The aim is to find the biaxial strain in the (001) plane at which the volume per atom of Ba2ZrTiO6 (P4/mmm) reaches 13.996 Å³, within 0.020 Å³. This is determined by calculations with PET-OMat-S in UPET 0.3.1. The set of admissible settings is restricted to -0.75, 0, +0.75 and +1.5 %.

At 0 %, the starting point, the calculation returns 14.142 Å³.

The present value is too high. As stretching a crystal usually gives it more volume, the appropriate next setting is -0.75 %. The calculation at this setting gives 13.998 Å³.

This is sufficiently close to 13.996 Å³, and the search concludes at this point.